The question was at which biaxial strain in the (0001) plane the mean nearest-neighbour distance of Mo2TeSe3 (P3m1) reaches 2.5588 Å, to within 0.0010 Å. I've tried to answer it with LDA calculations in SIESTA. The set-up only allows runs at -1.5, -0.75, 0, +0.75 and +1.5 %, so I can't check any intermediate values.

I started at 0 %, which gave 2.5639 Å. Because stretching a crystal usually moves its atoms apart, a value that is too high tells you which side of the range to search. I therefore went to -1.5 % and got 2.5546 Å. Going by a straight line through the two most recent runs, the target should lie near -0.82 %. I used the nearest available setting, -0.75 %, which gave 2.5591 Å. That falls within the tolerance, so no further runs were needed.

All the runs are set out below in chronological order.

```
strain (%)  mean nearest-neighbour distance (Å)
0                                        2.5639
-1.5                                     2.5546
-0.75                                    2.5591
```